# The mean nearest-neighbour distance of AlCo (CsCl type) as a function of share of Co replaced by Rh

For AlCo (CsCl type) I wanted the share of Co replaced by Rh at which the mean nearest-neighbour distance reaches 2.4724 Å, within 0.0030 Å. I searched for it with SevenNet-0 calculations in SevenNet. The available settings are 0, 33.3, 66.7 and 100 %. No runs are possible between or beyond these values.

My first run was at 33.3 %. It gave 2.4796 Å. The value is too high, and one run alone does not show the direction. A second run at 66.7 % gave 2.5418 Å. This took the value further from the target. I went the other way, to 0 %, and got 2.4725 Å. Since this lies within the tolerance, no further runs were needed. The search took three runs in total.

For reference, here are all of these runs in the order they were carried out.

```
share replaced (%)	mean nearest-neighbour distance (Å)
33.3	2.4796
66.7	2.5418
0	2.4725
```